The goal is a density of 9.503 g/cm³ for InHg (R-3m), give or take 0.008 g/cm³. The question is what biaxial strain in the (0001) plane gets there. We use PBE calculations in VASP to find out. Runs were possible at a fixed set of settings only. These were 0, +1, +2 and +3 %.

The first run is at 0 %. It gives 9.579 g/cm³. It is known that stretching a crystal usually lowers its density. With the value too high, the search turns to +1 %. The result there is 9.551 g/cm³.

A straight line through the last two runs hits the target at about +2.7 %. The nearest available setting is +3 %. It gives 9.417 g/cm³. A linear estimate puts the target at roughly +1.7 %. We try +2 %, the nearest setting, and get 9.501 g/cm³. That is within the tolerance, and the search ends.